The pressure is sought at which CaO (rock salt) has a volume per atom of 13.02 Å³, to within 0.04 Å³. The volume per atom is calculated with rigid-ion Morse using LAMMPS. Calculations are available only at the following settings: 0, 3, 6 and 9 GPa.

A first calculation at 0 GPa gives 13.61 Å³. It is known that pressure lowers the volume per atom. As the value was too high, the search moved to 6 GPa, and the result was 13.02 Å³. This is within the tolerance, and the search was stopped after two runs.